# Screening of crystals that contain silicon for a target elastic constant C13

This section searches 15 crystals that contain silicon for an elastic constant C13 of 110 GPa within 5 GPa, calculating one candidate at a time with MACE-MPA-0 in MACE.

Values of the formation energy are available for every candidate from prior calculations. They are given in the table.

```
candidate,structure,formation energy (eV/atom)
Si5Pb,P3m1,0.22
YTaSiGeO8,I-4m2,-2.81
La2CdSiO6,R-3,-2.89
W2Si3Ge,I4_1md,-0.24
WSiGe,I4mm,-0.13
NbNiSi,P4_2/mmc,-0.08
MgCu2Si,P6_3/mmc,-0.04
ZnSiSb2,R3m,0.08
Si14GePb,P-42m,0.10
Si3Sn,P3m1,0.13
CoPdRuSi6,I4mm,-0.33
TiSiO4,I-4m2,-2.93
Cs2SiPbO4,P-3m1,-1.13
Hf2SiSnO8,I-4m2,-2.91
Si5Ge5Pb2,P3m1,0.19
```

Earlier results for crystals that contain silicon show that those with a higher formation energy mostly have a lower elastic constant C13. This guides the choice of the next candidate.

1. The search begins with W2Si3Ge. Its elastic constant C13 is 137 GPa.
2. The value lies above the target. Choosing a higher formation energy, the next candidate is Si5Pb at 0.22 eV/atom, giving 48 GPa.
3. A straight line through the two latest results reaches the target at a formation energy near -0.10 eV/atom. With -0.08 eV/atom, NbNiSi is the nearest remaining candidate and gives 110 GPa.

With this result the search among the crystals is complete, after three runs.